I wanted to know at which biaxial strain in the (10-10) plane the density of CdHgTeS (R3m) reaches 6.66 g/cm³, within 0.01 g/cm³. I answered this with calculations using PET-OMAD-S in UPET 0.3.1. The answer has to come from runs at -1.5, -0.75, 0, +0.75 and +1.5 %, as I cannot run at any other setting.

The first run, at -1.5 %, gives 6.75 g/cm³.

The current value is too high. From physics, stretching a crystal usually lowers its density. The next setting is therefore 0 %, and there the value is 6.65 g/cm³.

With this result the search is finished, after two runs in total.